# Search for the thickness of a film with (001) faces that gives AlN (rock salt) a target electron affinity

For AlN (rock salt), the thickness of a film with (001) faces is varied until the electron affinity equals 1.264 eV within 0.008 eV. All runs use HSE06 in VASP. Relaxation of the structures was done earlier, with PBEsol, a different method. Runs are restricted to the settings 6.1, 8.1, 10.1 and 12.2 Å.

First, 12.2 Å is tried, giving 1.239 eV.

An extreme setting was used first and produced a result below the target. Only one side of the range is left to search. 10.1 Å gave 1.259 eV. This is within the tolerance of the target, and the search ends.